Using PBE in Quantum ESPRESSO, we search for the pressure that gives In2B2AsN3 (Cm) a lattice parameter c of 5.469 Å, within 0.007 Å. Calculations were possible only at 0, 2.5, 5, 7.5 and 10 GPa.

At 0 GPa, the first calculation gives 5.610 Å. The value so far is too high. Since pressure usually shortens the lattice parameters, the next setting should lie on the side that corrects this, so we try 2.5 GPa, which gives 5.570 Å. The step helped but fell short, so we push on to 5 GPa. The result is 5.536 Å. A linear estimate from the last two runs puts the target near 9.9 GPa, so we run at 10 GPa, the closest setting available, and get 5.472 Å. That is close enough to the target of 5.469 Å, and the search stops after four runs.

Below is the full list of runs from this part of the work, in chronological order.

| pressure (GPa) | c (Å) |
|---|---|
| 0 | 5.610 |
| 2.5 | 5.570 |
| 5 | 5.536 |
| 10 | 5.472 |